For InSe (R3m), the question is which pressure yields a density of 5.71 g/cm³, within 0.03 g/cm³. The answer is sought through r2SCAN+D3(BJ) calculations performed with VASP. Results can be obtained at 0, 1.5, 3 and 4.5 GPa. Intermediate or additional settings are not available.

At 0 GPa, the initial calculation yields 5.45 g/cm³. At this stage the result is too low. It is known that pressure raises the density. The search therefore moves to 1.5 GPa, where the value is 5.72 g/cm³. This lies within the tolerance, and the search ends here.